### Matching a required formation energy within crystals of space group C2/m

Among 12 crystals of space group C2/m, a formation energy of −0.44 eV/atom, within 0.05 eV/atom, is sought. Each candidate is calculated in turn with PBE in VASP 6.6.1. Earlier calculations give the mean nearest-neighbour distance for each candidate, as follows.

| candidate | mean nearest-neighbour distance (Å) |
|---|---|
| Ti6CN5 | 2.1193 |
| Zr2TiN3 | 2.2140 |
| SiGePb2O8 | 1.9010 |
| HfNb3O8 | 2.0515 |
| Al5Ag | 2.8230 |
| Sc4AlInN6 | 2.1963 |
| TiV2WSe8 | 2.5116 |
| Sc2AlInN4 | 2.1760 |
| TaWSi4 | 2.6497 |
| Hf3TiNb2N6 | 2.1991 |
| Y9Sc2InN12 | 2.3803 |
| HfTiVN3 | 2.1097 |

Earlier results for crystals of space group C2/m show that a larger mean nearest-neighbour distance mostly goes with a higher formation energy. This guides the choice of candidates.

HfTiVN3 is calculated first and gives −1.47 eV/atom. The value falls short of the target, so the next candidate has a larger mean nearest-neighbour distance. TiV2WSe8, at 2.5116 Å, gives −0.58 eV/atom. Drawing a straight line through the two most recent results points to a mean nearest-neighbour distance of roughly 2.5748 Å. Among the candidates left, TaWSi4 lies closest, at 2.6497 Å, and its calculation returned −0.37 eV/atom. No crystal met the search. The wanted mean nearest-neighbour distance, inferred from the results and the rule guiding the search, lies between 2.5116 Å and 2.6497 Å. No remaining candidate has a value in that range. The result nearest to it was TaWSi4's, −0.37 eV/atom.